Sought: one of 8 crystals of space group Fd-3m with an effective electron mass of 0.166 mₑ, within 0.030 mₑ. Candidates are calculated one at a time with PBE in CP2K 2026.2.

The band gap of each candidate, known from earlier calculations, is listed below.

```
candidate  band gap (eV)
WN2                  0.7
Si3N4                3.3
La2Ti2O7             2.8
CsAlS2               1.6
La2Si2O7             3.5
Y2Zr2O7              2.9
La2Zr2O7             4.0
La2Hf2O7             4.6
```

The choice is guided by earlier results for crystals of space group Fd-3m: a larger band gap usually comes with a larger effective electron mass. For La2Zr2O7, the first candidate, the effective electron mass is 0.919 mₑ. This is too high, so the next candidate has a smaller band gap: CsAlS2, with 1.6 eV. It gives 0.288 mₑ. Drawing a straight line through the two most recent results points to a band gap of roughly 1.1 eV. Among the candidates left, WN2 lies closest, at 0.7 eV, and its calculation returned 0.150 mₑ. That is close enough to the target, and this crystal is the one looked for.